Matching a target elastic constant C44 within crystals of space group P-62m

Question: which of 11 crystals of space group P-62m reaches an elastic constant C44 of 60.5 GPa, within 4.0 GPa? I answer it one calculation at a time, with PET-OMat-S in UPET.

Each candidate's mean nearest-neighbour distance, taken from earlier calculations, is shown below.

| candidate | mean nearest-neighbour distance (Å) |
|---|---|
| LaMgGa | 3.03 |
| Li6CoBi2 | 2.80 |
| VPdSi | 2.48 |
| ThPtPb | 3.00 |
| GaNi6Si2 | 2.37 |
| VFeGe | 2.44 |
| GaPd2 | 2.62 |
| Li6CoAs2 | 2.65 |
| FeAgP | 2.49 |
| GaPt2 | 2.66 |
| Li6CoSb2 | 2.77 |

Among crystals of space group P-62m, a larger mean nearest-neighbour distance has mostly gone with a lower elastic constant C44 in earlier results. This guides my choice.

1. The first calculation, for VPdSi, gives 103.2 GPa.
2. Too high. Moving to a larger mean nearest-neighbour distance, the next choice is Li6CoSb2 (2.77 Å), which yields 6.4 GPa.
3. A straight line through the last two results puts the target at a mean nearest-neighbour distance of about 2.61 Å. Of those left, GaPd2 comes nearest, at 2.62 Å. It gives 59.2 GPa.

So this is the one, and I stop here.